Selection of crystals of two elements by density

This memo describes a search among 13 crystals of two elements for one with a density of 15.27 g/cm³, within 0.50 g/cm³. Candidates are calculated one by one with PBEsol in the unnamed code. Known values of the mean atomic mass for the candidates are as follows.

```
candidate            mean atomic mass (u)
SiO (WC type)                        22.0
Nb3Te4 (P6_3/m)                     112.7
SbAs (R3m)                           98.3
TaRu (CsCl type)                    141.0
CaBe (CsCl type)                     24.5
La2O3 (P321)                         65.2
ScPd (CsCl type)                     75.7
CdTe (CsCl type)                    120.0
TiBe2 (cubic Laves)                  22.0
HfC2 (I4/mmm)                        67.5
Na2S (antifluorite)                  26.0
Ta3N (P-3m1)                        139.2
Ti3O4 (Amm2)                         29.7
```

Earlier results for crystals of two elements show that those with a higher mean atomic mass mostly have a higher density. This guides the choice of the next candidate.

The first candidate is La2O3, whose density comes out as 4.83 g/cm³.

With the result too low, a candidate with a higher mean atomic mass is selected, namely TaRu at 141.0 u. It yields 15.12 g/cm³.

This crystal meets the target of 15.27 g/cm³ within the tolerance and is the one sought.